Which of the crystals of space group P4/mmm meets a set effective electron mass

The target was an effective electron mass of 0.415 mₑ, within 0.009 mₑ, among 9 crystals of space group P4/mmm. Calculations used LDA in VASP, one candidate at a time. For reference, the candidates' band gaps from earlier calculations were as follows.

\begin{tabular}{lr}
\hline
candidate & band gap (eV) \\
\hline
K2TaSbO6 & 0.907 \\
Mg2ZrHfO6 & 0.721 \\
Ca2ZrHfO6 & 3.386 \\
BaSrHf2O6 & 3.587 \\
Rb2CaCdCl6 & 3.728 \\
LaAl2BiO6 & 3.034 \\
Tl2IBr & 1.093 \\
Sr2ZrHfO6 & 3.446 \\
HfTiGe2O6 & 1.264 \\
\hline
\end{tabular}

The search drew on earlier results for crystals of space group P4/mmm, in which a larger band gap mostly coincided with a larger effective electron mass. For K2TaSbO6, the first candidate, the result was 0.252 mₑ. The result lay below the target. The next candidate, Ca2ZrHfO6, had a larger band gap (3.386 eV) and gave 0.486 mₑ. Too high. A smaller band gap was sought, and LaAl2BiO6, at 3.034 eV, gave 0.414 mₑ. This crystal met the target, so the search stopped here.